Suppose we need the transverse strain of CaO (rock salt) to be 0.301 %, within 0.050 %. Calculations with r2SCAN+rVV10 in VASP 6.6.1 tell us which strain along [110] under uniaxial stress achieves this. Calculations are available only at the following settings: -2.4, -1.2, +1.2 and +2.4 %.

Starting at +2.4 %, the result is −0.524 %. The value so far is too low. Since a crystal that is stretched in one direction usually shrinks across it, the next setting to try is −1.2 %, which gives 0.269 %. That is close enough to the target of 0.301 %, and the search stops.